# A screen of crystals that contain gallium by elastic constant C11

The runs below search 11 crystals that contain gallium for one whose elastic constant C11 is 118 GPa, allowing 10 GPa either way. Each run covers one candidate and uses PET-OMat-S in UPET 0.3.1.

For each candidate, the mean nearest-neighbour distance is already known from previous calculations. These values are listed below.

| candidate | structure | mean nearest-neighbour distance (Å) |
|---|---|---|
| GaRu3 | Fm-3m | 2.6417 |
| GaIn2Sb2N | P3m1 | 2.4445 |
| Ga2In5As3P4 | R3m | 2.5469 |
| GaIn5Sb6 | P3m1 | 2.8289 |
| ErYGaCd | F-43m | 3.1539 |
| V3Ga2WC2 | P3m1 | 2.2057 |
| Ga2CoTe4 | P-42m | 2.6141 |
| AlGaBAs3 | P3m1 | 2.2884 |
| AlGa2SbP2 | I-4m2 | 2.4546 |
| GaBO3 | R-3c | 1.5141 |
| Sc2Ga8Cu | P4/mmm | 2.7157 |

Within crystals that contain gallium, previous results show an opposite trend between the two properties: as the mean nearest-neighbour distance increases, the elastic constant C11 mostly decreases. The next candidate is chosen with this in mind.

The search starts with V3Ga2WC2, whose elastic constant C11 turns out to be 311 GPa. Too high, so the next choice is GaIn5Sb6, whose mean nearest-neighbour distance is larger (2.8289 Å). The result is 65 GPa. By a linear estimate from the last two results, the target corresponds to a mean nearest-neighbour distance near 2.6946 Å. The closest remaining candidate is Sc2Ga8Cu (2.7157 Å), which yields 114 GPa. The search stops here, since this crystal is the one that was looked for.